Which of 12 crystals of space group I4_1/a that contain oxygen has a minimum direct gap of 6.076 eV, within 0.200 eV? The minimum direct gap is calculated for one candidate at a time with HSE06 in VASP. The crystal structures were relaxed beforehand with a different method, r2SCAN. We already know the mean atomic mass of each candidate. These values are listed here.

```
candidate	mean atomic mass (u)
YVO4	33.97
NaIO4	35.65
ScVO4	26.65
ZrGeO4	37.98
SrWO4	55.91
LuVO4	48.32
CaWO4	47.99
BaWO4	64.19
ZnCu2O4	36.64
NbO2	41.63
HfGeO4	52.52
KTcO4	33.35
```

To decide which candidate to try, we use what is known about crystals of space group I4_1/a that contain oxygen. Earlier results show that those with a higher mean atomic mass mostly have a larger minimum direct gap.

1. The first calculation is for YVO4 and gives 4.398 eV.
2. Too low. Following the rule of thumb, we pick LuVO4, with a higher mean atomic mass of 48.32 u. The result is 4.177 eV.
3. Against the expected tendency, LuVO4 moved the result away from the target. The mean atomic mass alone does not determine the outcome. The search goes on. To raise the result, we choose a higher mean atomic mass. The candidate BaWO4 (64.19 u) gives 6.381 eV.
4. To lower the result, we choose a lower mean atomic mass. The candidate SrWO4 (55.91 u) gives 6.068 eV.

No further crystals need to be checked, because this result is within the tolerance. This crystal is the one that was looked for.